Here we search 13 crystals of space group P-6m2 for one with an elastic constant C11 of 377.29 GPa, accepting a deviation of 10.00 GPa. The calculations, made one candidate at a time, use SevenNet-0 in SevenNet. Before we begin, it is helpful to see the volume per atom of each candidate. The values in the table come from earlier calculations.

| candidate | volume per atom (Å³) |
|---|---|
| Ca2ZnO3 | 15.142 |
| LaGaCd | 25.524 |
| TiCo2Ag | 14.001 |
| TiTaCu2 | 15.279 |
| InCo4P | 12.127 |
| Mn3Al3Ir2 | 15.520 |
| NbRh6Mo | 14.720 |
| LaGaHg | 25.639 |
| Sc2AlBiO6 | 13.217 |
| Mn3Al3Rh2 | 15.411 |
| Al5CuIr | 15.139 |
| NbMoN2 | 10.766 |
| Mn3Al3Co2 | 13.449 |

Earlier results for crystals of space group P-6m2 show that those with a larger volume per atom mostly have a lower elastic constant C11. We use this trend to guide our choice.

1. For the first run we choose LaGaCd, and obtain 51.95 GPa.
2. The result falls short of the target. Following the rule of thumb, we move to a smaller volume per atom and calculate NbMoN2, whose volume per atom is 10.766 Å³. The result is 374.67 GPa.

This crystal therefore meets the target of 377.29 GPa, and the search is complete. It took two runs.